Which of the films that contain zirconium has the wanted ionisation energy

Goal: find among 12 films that contain zirconium one with an ionisation energy of 4.5 eV within 0.1 eV. Candidates are calculated one after another using r2SCAN in the unnamed code.

For each candidate, the band gap is already known from earlier calculations. The values are:

```
candidate        crystal structure                     film  band gap (eV)
ZrZnN2(11-20)                 P3m1                    8.2 Å            2.5
ZrO2(100)                   P2_1/c                   10.1 Å            4.0
ZrGeTe(100)                 P4/nmm                    7.7 Å            0.2
SrZrO2(11-20)                  R3m                    5.4 Å            0.2
ZrCoBi(110)           half-Heusler                    4.4 Å            0.3
SrZrTiPbO6(100)                I-4                    8.6 Å            2.9
Zr2SeO3(010)                     –  10 Å, Se at the surface            2.2
BaZrO3(100)                 I4/mcm                   11.9 Å            4.0
Zr3HfO8(010)                  Immm                    6.9 Å            4.4
Zr2SO3(010)                      –   10 Å, S at the surface            2.6
Sr2ZrSnO6(100)              P4/mbm                    8.7 Å            2.9
ZrGeO4(100)                   C2/m                   11.2 Å            4.2
```

Guide for this search: among films that contain zirconium, those with a larger band gap mostly have a higher ionisation energy. This comes from earlier results. Zr3HfO8(010) is calculated first. It gives 7.7 eV. That is too high. Next comes a crystal with a smaller band gap: ZrCoBi(110), at 0.3 eV. It gives 4.0 eV. That is too low. Next comes a crystal with a larger band gap: ZrZnN2(11-20), at 2.5 eV. It gives 4.5 eV. This is the crystal that was looked for. The search ends here.